Step by step: setting the energy above the undeformed crystal of PbTe (rock salt) with the shear strain ε_xy

For PbTe (rock salt), we want to find the shear strain ε_xy at which the energy above the undeformed crystal comes to 1.3 meV/atom, within 0.1 meV/atom. We answer this with calculations using LDA in the unnamed code. We cannot choose any setting we like here. The only ones we can run are +0.29, +0.57, +0.86, +1.14, +1.43, +1.71 and +2 %.

We begin at +2 %. This first run gives 2.6 meV/atom. The value so far is too high. We know that the energy rises as the crystal is deformed further, so the next setting should lie on the side this points to. We try +1.71 %, which gives 1.9 meV/atom. We are closer now, though not yet there. Continuing the same way to +1.14 % gives 0.8 meV/atom. The target lies between the results at +1.14 % and +1.71 %, so the next run is at +1.43 %, which lies between them. It gives 1.3 meV/atom. This is within the tolerance, so we stop. In total the search needed four runs.